**How the pressure was adjusted to set the lattice parameter c of Nb3P (I-42m)**

Our goal was a lattice parameter c of 4.949 Å, within 0.006 Å, for Nb3P (I-42m). The question was which pressure gave this, and we found out by calculation with r2SCAN in the unnamed code. We could only run calculations at 0, 5, 10 and 20 GPa, so we limited the search to these settings.

As a starting point we chose 0 GPa. The result was 5.017 Å.

We were too high at this stage. Since pressure usually shortens the lattice parameters, we moved to 5 GPa, on the side that should correct this. That run gave 4.984 Å.

A linear estimate from the last two runs put the target near 10.3 GPa. We used 10 GPa, the closest setting we could take, and obtained 4.953 Å.

That result fell within the tolerance of the target, and we ended the search after three runs.